For LiAl (Fd-3m), we want an in-plane stress of −1.427 GPa (within 0.100 GPa) and ask which biaxial strain in the (001) plane gives it. Calculations with PBE in VASP 6.6.1 were used to find out. Only the settings -2, -1, +1 and +2 % were possible for the runs.

The run at −1 % comes out at −0.601 GPa.

Our current value is too high. From physics we expect that more stretching needs more tensile stress. Following that, we chose −2 %, and it gave −1.488 GPa. This is close enough to −1.427 GPa, and we are done after two runs.